The question addressed here is at which strain along a shortest lattice vector under uniaxial stress the band gap of PtTe2 (single layer) reaches 0.731 eV, within 0.004 eV, and it is answered by PBE calculations in CP2K 2026.2. Calculations are available only at 0, +0.75, +1.5 and +2.25 %, so the answer can be given only in terms of these settings.

A first calculation at +0.75 % gives a value of 0.758 eV.

With the value too high and only one point available, it is unclear which way the setting should move, so a further run is made at +2.25 %, where the result is 0.706 eV.

From a straight line through the last two results, the target should be reached at about +1.53 %, and the run at the nearest available setting, +1.5 %, yields 0.734 eV.

No further calculation is required, as this result already lies within the tolerance.